## A target density among crystals that contain silicon

Using SevenNet-0+D3(BJ) in SevenNet, we calculate the density of 10 crystals that contain silicon one after the other until one of them comes within 0.10 g/cm³ of 5.85 g/cm³.

We start from the known mean atomic mass of each candidate, listed here.

| candidate | structure | mean atomic mass (u) |
|---|---|---|
| LaTaSi2O8 | I-4m2 | 42 |
| SiO2 | C2/c | 20 |
| Sc2ZnSiO6 | P2_1/c | 28 |
| HfSiO4 | I4_1/amd | 45 |
| HfSiO4 | P2 | 45 |
| Si6GeC7 | R3m | 23 |
| HfSi2GeO8 | Cmm2 | 36 |
| Si2CN4 | P2_1/m | 18 |
| Si2GeO6 | C2 | 25 |
| SnSiO4 | I4_1md | 35 |

For crystals that contain silicon, earlier calculations show that the density is mostly higher where the mean atomic mass is higher. We made use of this trend when choosing candidates.

The first candidate is HfSiO4 (I4_1/amd), and its density comes out as 6.92 g/cm³.

Since the value is too high, the next choice is HfSi2GeO8, with a lower mean atomic mass of 36 u. Its result is 6.35 g/cm³.

A straight-line estimate through the latest two results gives a mean atomic mass of about 28 u. Of the candidates not yet calculated, Sc2ZnSiO6 lies nearest, at 28 u, and yields 4.75 g/cm³.

The next candidate is chosen with a straight line through the last two results, which meets the target at a mean atomic mass of about 34 u. This is closest to SnSiO4 (35 u), which gives 5.78 g/cm³.

This crystal is the one the search was after. Finding it took four runs in total.